At which shear strain between [010] and [001] does the band gap of SiGe (Cm) reach 0.503 eV, within 0.010 eV? We answer this with PBEsol calculations in SIESTA 5.4.2. Before these calculations, all structures had been relaxed with PBE. Only the settings 0, +1.5, +3 and +4.5 % are available for runs.

Starting at 0 %, the result is 0.538 eV. +3 % is tried next and gives 0.352 eV. It was the only direction left, because the first run used an extreme setting and its value was too high. With the target between 0 % and +3 %, +1.5 % is the next setting. The result is 0.469 eV. No setting reaches the target. 0 % and +1.5 % are neighbouring settings whose results bracket 0.503 eV, but neither lies within the tolerance. The closer one is +1.5 %, with 0.469 eV. A straight line between the two results reaches the target at about +0.8 %.

The following table gives every run from this page in the order it was made.

```json
[
  {"strain (%)": 0, "band gap (eV)": 0.538},
  {"strain (%)": 3, "band gap (eV)": 0.352},
  {"strain (%)": 1.5, "band gap (eV)": 0.469}
]
```